Finding the shear strain between [110] and [001] that gives BaSrZr2O6 (Fm-3m) a target minimum direct gap

At which shear strain between [110] and [001] does the minimum direct gap of BaSrZr2O6 (Fm-3m) reach 3.113 eV, within 0.008 eV? Answered by PBEsol calculations in GPAW. Runs are possible only at 0, +1.12, +2.25 and +3.38 %.

The first setting, 0 %, gives 3.214 eV.

Too high at the first run, which used the outermost setting. The next run therefore uses +2.25 % and gives 3.115 eV.

This is within tolerance, and the search ends after two runs.